**Finding the pressure that gives CsHgF3 (cubic perovskite) the wanted band gap**

What we want is the pressure at which CsHgF3 (cubic perovskite) has a band gap of 2.858 eV, give or take 0.007 eV. To find it, we run mBJ calculations in VASP. Before any of these calculations, the crystal structures had been relaxed with r2SCAN, which is another method. The runs available to us cover 0, 2.5, 5 and 10 GPa, and nothing in between.

At 2.5 GPa, the first calculation comes out at 2.821 eV. Too low, then. With a single point there's no telling which direction helps, so we try 0 GPa and get 2.859 eV. Close enough to 2.858 eV, and the search ends after two runs. To get exactly 2.858 eV, interpolation between the runs suggests about 0.07 GPa.